The band gap of CdTe (zinc blende) is to be brought to 1.55 eV, within 0.01 eV, by choice of the thickness of a film with (110) faces. Runs at several settings are calculated with revPBE+D3 in GPAW. All structures had been relaxed beforehand, with LDA. The runs are restricted to 6.8, 9.1, 11.3 and 13.6 Å.

The search is started at 6.8 Å, where 1.74 eV results. Too high a value was returned by the first run, made at an extreme setting. This left settings on a single side, of which 9.1 Å was taken next. It gave 1.68 eV. Since the last step was in the right direction but too small, 13.6 Å is calculated next, yielding 1.47 eV. Between 9.1 Å and 13.6 Å the target is crossed, so 11.3 Å is calculated next, with 1.55 eV as the result. With this, the target of 1.55 eV is met within the tolerance, and the search is ended.